Screening crystals of space group P3m1 for a chosen elastic constant C12

Of 10 crystals of space group P3m1, one was sought with an elastic constant C12 of 44.40 GPa, within 4.00 GPa. The elastic constant C12 was calculated candidate by candidate, using PET-OMat-S in UPET.

Known from previous calculations, the mean nearest-neighbour distance of the candidates was as follows.

```
candidate	mean nearest-neighbour distance (Å)
CoNi2Cu2Pt	2.504
LaZnAuBi2	2.880
MgCd2SeS2	2.559
B2AsN	1.735
Ge3Pb2C3	2.102
ZnCdSeS	2.444
Ti2CrSiC4	1.947
NiPdTeSe	2.614
Cd4Hg2Se5S	2.663
InCo2Cu	2.540
```

Earlier results for crystals of space group P3m1 showed that those with a larger mean nearest-neighbour distance mostly had a lower elastic constant C12. This guided the choice of candidates.

The search began with CoNi2Cu2Pt. Result: 133.34 GPa.

Too high, so a crystal with a larger mean nearest-neighbour distance was taken next: LaZnAuBi2 (mean nearest-neighbour distance 2.880 Å). It gave 31.99 GPa.

Result too low. Moved to a smaller mean nearest-neighbour distance with Cd4Hg2Se5S (2.663 Å): 37.69 GPa.

To bring the value up toward the target, a smaller mean nearest-neighbour distance was tried: NiPdTeSe, at 2.614 Å, which gave 88.68 GPa.

The search ended without a match. The results so far and the rule guiding the search indicated that the wanted crystal should have a mean nearest-neighbour distance between 2.614 Å and 2.663 Å, but none of the untried candidates fell in that range. The closest result was that of Cd4Hg2Se5S, at 37.69 GPa.